**Selecting from crystals that contain oxygen by shear modulus**

Of 10 crystals that contain oxygen, the aim was to identify one with a shear modulus of 56.8 GPa, to within 2.0 GPa. The shear modulus was obtained with SevenNet-l3i5 in SevenNet, candidate by candidate.

Before the search, the formation energy of every candidate was available from earlier work, and these values were tabulated as follows.

```
candidate    structure  formation energy (eV/atom)
Ta2CdO6       P4_2/mnm                      -2.463
CdCuO2          P4/mmm                      -0.692
NaLaIrO4          I4mm                      -1.831
CdSnO3            C2/m                      -1.349
Sr2RuBiO6         C2/m                      -1.814
NaLaTi2O6       P4/mmm                      -3.042
Mg4NbInO8          I-4                      -2.349
Ba2ScBiO6       P4/mmm                      -2.369
Mg2TiSiO6           Cm                      -2.805
Zn6Al3GaO12         Cm                      -1.948
```

For crystals that contain oxygen, a higher formation energy had mostly coincided with a lower shear modulus in earlier results, so candidates were selected with this in mind.

1. The first candidate was CdSnO3, whose shear modulus came out as 24.9 GPa.
2. To bring the value up, the search moved to a lower formation energy: Mg2TiSiO6, with -2.805 eV/atom, gave 50.5 GPa.
3. From the last two results, a straight line suggested a formation energy of about -3.163 eV/atom. Among those left, NaLaTi2O6 was nearest at -3.042 eV/atom, and its result was 86.3 GPa.

The closest value obtained was 50.5 GPa, for Mg2TiSiO6. The results up to that point, read together with the rule used to choose candidates, indicated that the wanted crystal would have a formation energy between -3.042 eV/atom and -2.805 eV/atom. Because no remaining candidate had a formation energy within that range, the search was concluded after three runs without a match.